At which biaxial strain in the (11-20) plane does the Fermi velocity of CoCuSn2 (P-3m1) come to 5.656 ×10⁵ m/s, within 0.009 ×10⁵ m/s? We answer this with PBEsol calculations in Quantum ESPRESSO. We can run the calculation at -2.4, -1.6, -0.8 and 0 %, and at no other setting.

The search begins at 0 %. This gives 5.539 ×10⁵ m/s. An extreme setting was tried first. The value there is too low. Only one direction is left open. Setting -0.8 % is run next. It yields 5.592 ×10⁵ m/s. A straight line through the last two runs reaches the target at about -1.77 %. The nearest available setting is -1.6 %. It gives 5.657 ×10⁵ m/s. This is close enough. The search is complete after three runs.